The question here is at which strain along [11-20] under uniaxial stress the volume per atom of TaNb4CrN6 (P3m1) reaches 10.589 Å³, within 0.008 Å³. I answered it with PET-MAD-S 1.6 calculations in UPET 0.3.1. Only a fixed set of settings could be run, namely -0.8, 0, +0.8 and +1.6 %.

The first run, at 0 %, gave 10.492 Å³. The last result was too low, and because stretching a crystal usually gives it more volume, the following run used +0.8 %. It returned 10.540 Å³. The last two runs, joined by a straight line, point to about +1.62 %. I therefore calculated at +1.6 % and obtained 10.591 Å³. This is within the tolerance, so the search ended there after three runs.

I list the runs here in the order in which they were performed.

| strain (%) | volume per atom (Å³) |
|---|---|
| 0 | 10.492 |
| 0.8 | 10.540 |
| 1.6 | 10.591 |